Tuning Zr2HfO6 (I4/mmm) to a wanted lattice parameter c by varying the pressure

The question is at which pressure the lattice parameter c of Zr2HfO6 (I4/mmm) reaches 15.2785 Å, within 0.0060 Å. I answered it with PET-OMat-S calculations in UPET 0.3.1. The choice is limited to 0, 1.5, 3, 4.5 and 6 GPa, so any answer has to be one of those.

At 0 GPa the result is 15.3067 Å.

The value so far is too high. Since pressure usually shortens the lattice parameters, the next setting to try is 1.5 GPa, and that gives 15.2744 Å. That meets the target within the tolerance, and the search ends here.